## Which of the films that contain oxygen had the wanted electron affinity

Which of 12 films that contain oxygen had an electron affinity of 4.3 eV, within 0.2 eV? The electron affinity was calculated for one candidate at a time with BLYP in SIESTA. Before these calculations, the crystal structures had been relaxed with PBEsol.

For each candidate, the band gap was known from previous calculations. These values are collected in the following table.

```
candidate       crystal structure    film  band gap (eV)
ZrTiPb2O6(010)               Amm2  12.0 Å          2.490
TaNO(010)                  P2_1/c   7.5 Å          0.737
GeSnO4(010)                  Cmmm   6.6 Å          1.266
GaCuO2(100)                Pna2_1  13.3 Å          0.235
TiO2(001)                I4_1/amd   9.6 Å          1.450
LuYO3(11-20)                 P3m1   7.2 Å          2.967
NbCoO4(100)                  C2/m   5.8 Å          0.240
ZrHfO4(010)                  Pmmn   7.1 Å          3.478
NbGaO4(100)                 I-4m2   5.7 Å          1.870
YTaO4(010)                   P2/c  10.8 Å          4.122
AlGaO3(0001)                  R-3  17.7 Å          3.896
Ga2O3(0001)                  R-3c   6.7 Å          3.135
```

This rule held for films that contain oxygen in earlier results: those with a larger band gap mostly had a smaller electron affinity. It shaped the order of the search. The first candidate was Ga2O3(0001), with an electron affinity of 3.8 eV. The value was too low, pointing to a smaller band gap. The next candidate, LuYO3(11-20) with 2.967 eV, gave 1.0 eV. The value for LuYO3(11-20) ended up further from the target, so the band gap evidently did not settle everything. The search proceeded. With the result too low, the next pick was GaCuO2(100), whose band gap was smaller at 0.235 eV. It gave 4.6 eV. A straight line through the last two results put the target at a band gap of about 0.463 eV. Of the remaining candidates, NbCoO4(100) came nearest, with 0.240 eV, and it gave 6.5 eV. With NbCoO4(100), the result drifted away from the target, showing that the band gap was not the whole story. The search carried on. With the result too high, the next pick was NbGaO4(100), whose band gap was larger at 1.870 eV. It gave 4.4 eV. That was close enough to 4.3 eV, so this crystal was the one the search had been looking for. It took five runs.